## Locating a crystal with a given degree of spin polarisation near the Fermi level among crystals that contain iridium

Here, 8 crystals that contain iridium are candidates. One of them should have a degree of spin polarisation near the Fermi level of 5 %, within 1 %. The candidates are calculated one by one with SCAN, using VASP. The crystal structures were relaxed beforehand with PBEsol. This is a different method.

The mean atomic mass of each candidate is available beforehand. It is shown here.

| candidate | structure | mean atomic mass (u) |
|---|---|---|
| Ir2Pb2O5 | P4/mmm | 98 |
| Co3Ir | Cu3Au type | 92 |
| NdIr3B2 | P6/mmm | 124 |
| CoIr | P-3m1 | 126 |
| Sr2IrS2O2 | I4/mmm | 66 |
| VCo2Ir2Ge | P-6m2 | 104 |
| Fe2NiIr | P2/m | 91 |
| Al2CoIr | P4/mmm | 76 |

Earlier results are available for crystals that contain iridium. They show that those with a higher mean atomic mass mostly have a lower degree of spin polarisation near the Fermi level, and the candidates are chosen accordingly.

1. A first calculation is made for Al2CoIr. It gives 34 %.
2. The result is too high. A higher mean atomic mass is therefore sought. VCo2Ir2Ge is chosen (104 u), and it gives 11 %.
3. This is too high. So a crystal with a higher mean atomic mass is taken next: NdIr3B2, with 124 u. It gives 19 %.
4. Against the rule of thumb, NdIr3B2 led away from the target. Clearly, the mean atomic mass does not decide everything. Further candidates are tried. To bring the result down, CoIr was taken next, as its mean atomic mass of 126 u is higher. It gave 5 %.

The target of 5 % is met by this crystal. The search stops here.